Question: at which pressure does the electronic permittivity of BiSeCl (Pnma) reach 9.7, within 0.1? Calculations with PBE in the unnamed code are used to find out. The available settings are 0, 1.5, 4.5 and 6 GPa, and no others can be run.

Run 1, at 0 GPa, yields 6.1.

Too low on the first run, which already used an extreme setting. The remaining choices all lie on one side. Trying 4.5 GPa: 9.7.

This meets the target of 9.7. Search ends.